### Searching point defects in crystals that contain germanium for a target defect formation energy

Calculations with PET-MAD-S 1.6 in UPET 0.3.1, made for one candidate at a time, are to find which of 10 point defects in crystals that contain germanium has a defect formation energy of 4.7 eV, within 0.1 eV.

The maximum shift of a host atom of every candidate is known from previous calculations and is collected in the following table.

```
candidate   crystal structure                                                                                              defect  max. shift of a host atom (Å)
Si2GeSnC2                P3m1                                                                  C-on-Ge antisite, cell of 24 atoms                            0.2
Ge7Sn                    P3m1                                                   Sn-on-Ge antisite (site 3 of 7), cell of 32 atoms                            0.1
Si4Ge3Sn                 Pmm2                                                Ge vacancy (next to 2 Ge and 2 Sn), cell of 31 atoms                            0.5
LaTiGe2                  Cmcm                                                          Ge vacancy (5-fold site), cell of 31 atoms                            0.1
Si3GeSn2C4                 Cm                                                   Ge-on-Si antisite (site 2 of 3), cell of 30 atoms                            0.2
Si2Ge3Sn                I-4m2  Sn-on-Ge antisite (next to 2 Si and 2 Sn), +1% biaxial strain in the (001) plane, cell of 54 atoms                            0.1
SiGe                     Pmna                            Ge interstitial, −3% biaxial strain in the (001) plane, cell of 33 atoms                            1.4
LiGeB4                   Pmmm                                                                 Li-on-Ge antisite, cell of 24 atoms                            0.0
PbGeO3       cubic perovskite                                                                    H interstitial, cell of 41 atoms                            0.2
Si7Ge3                    R3m                                                  Si-on-Ge antisite (next to 4 Ge), cell of 40 atoms                            0.0
```

Previous results for point defects in crystals that contain germanium show maximum shift of a host atom and defect formation energy rising mostly together, those with a larger maximum shift of a host atom having a higher defect formation energy. This guides the selection. The calculation for the first candidate, the Ge-on-Si antisite in Si3GeSn2C4, yields 1.0 eV. This is too low, so a crystal with a larger maximum shift of a host atom comes next: the Ge interstitial in SiGe, with a maximum shift of a host atom of 1.4 Å. It gives 4.7 eV. This crystal meets the target, and the search ends after two runs.